## A target density sought across crystals with the fluorite structure

The aim is to identify, among 8 crystals with the fluorite structure, a crystal whose density is 5.74 g/cm³ to within 0.30 g/cm³. Candidates are calculated one after another with PBE using VASP 6.6.1. For every candidate, the mean atomic mass is available in advance, as shown here.

\begin{tabular}{lr}
\hline
candidate & mean atomic mass (u) \\
\hline
SnSe2 & 92.22 \\
KI2 & 97.63 \\
GeSe2 & 76.86 \\
SiSe2 & 62.01 \\
CaRe2 & 137.50 \\
BiP2 & 90.31 \\
InAu2 & 169.59 \\
LiSe2 & 54.96 \\
\hline
\end{tabular}

In earlier results for crystals with the fluorite structure, the density was mostly higher when the mean atomic mass was higher. This tendency is used to select among the candidates. The first calculation, for InAu2, yields 12.39 g/cm³. As the result exceeds the target, the next candidate should have a lower mean atomic mass. SnSe2, with 92.22 u, yields 5.62 g/cm³. The result is close enough to 5.74 g/cm³, so this is the crystal that was looked for. The search took two runs.